This page follows a search among 9 crystals that contain tungsten for a density of states near the Fermi level of 0.48 states/eV per atom, within 0.01 states/eV per atom. Each candidate gets its own PBEsol calculation in FLEUR MaX-R8.1. We relax the crystal structures with LDA before these calculations. The known mean atomic mass of every candidate appears in the following table.

```
candidate         mean atomic mass (u)
WMo (Cmmm)                         140
WMoSi3Ge (P4mm)                     73
NbW (Cmmm)                         138
TaWSi (Cmcm)                       131
Hf2W2N5 (C2/m)                      88
NbW2C2N (P3m1)                      83
TiW3 (P2/m)                        150
WN (WC type)                        99
WC (zinc blende)                    98
```

Among crystals that contain tungsten, a higher mean atomic mass mostly goes with a higher density of states near the Fermi level, according to earlier results. This guides which candidate we try. Our first calculation, for Hf2W2N5, yields 0.21 states/eV per atom. Since the value is too low, we try TaWSi, which has a higher mean atomic mass (131 u). It gives 0.52 states/eV per atom. Since the value is too high, we try WN, which has a lower mean atomic mass (99 u). It gives 0.48 states/eV per atom. So this crystal is the one we look for, found after three runs.